Search among crystals with the rock-salt structure for a given minimum direct gap

A minimum direct gap of 3.3 eV, within 0.3 eV, is the target for a search among 16 crystals with the rock-salt structure. The calculations use LDA in Elk, one candidate after another. Before these calculations, the structures had been relaxed with PBEsol. The table lists the known mean atomic mass of every candidate.

```
candidate  mean atomic mass (u)
BaS                       84.70
BeO                       12.51
AlN                       20.49
LiCl                      21.20
PbTe                     167.40
MgO                       20.15
KF                        29.05
TlBr                     142.14
LiF                       12.97
CsI                      129.91
LiI                       66.92
LiBr                      43.42
CsF                       75.95
NaI                       74.95
SrO                       51.81
CaSe                      59.52
```

For crystals with the rock-salt structure, earlier results link a higher mean atomic mass to a smaller minimum direct gap in most cases. The choice of the next candidate follows this trend.

For the first candidate, KF, the minimum direct gap comes out as 5.9 eV.

The result is too high. A crystal with a higher mean atomic mass follows, BaS at 84.70 u, and gives 2.1 eV.

Drawing a straight line through the last two results gives a mean atomic mass of about 67.13 u. LiI, with 66.92 u, lies nearest and yields 4.3 eV.

A straight line through the last two results puts the target at a mean atomic mass of about 75.00 u. Of the crystals left, NaI comes nearest (74.95 u) and gives 3.4 eV.

This is the crystal that was looked for, and the search stops here.